**Search over strain along [100] under uniaxial stress for a target volume per atom in TaNb3P4 (C2)**

Using rev-vdW-DF2 in VASP, the strain along [100] under uniaxial stress is varied until the volume per atom of TaNb3P4 (C2) lies within 0.006 Å³ of 15.945 Å³. Runs are possible at -1.5, -1, -0.5 and 0 % only, so the answer has to be one of these settings.

A first run is made at -1 % and gives 15.865 Å³.

So far the result is too low, and because stretching a crystal usually gives it more volume, the search moves to -0.5 %. There the calculation gives 15.907 Å³.

From a linear estimate through the last two runs, the target lies near -0.05 %, so the next run is at 0 %, the closest setting available. It gives 15.945 Å³.

Here the target of 15.945 Å³ is met within the tolerance, after three runs in total.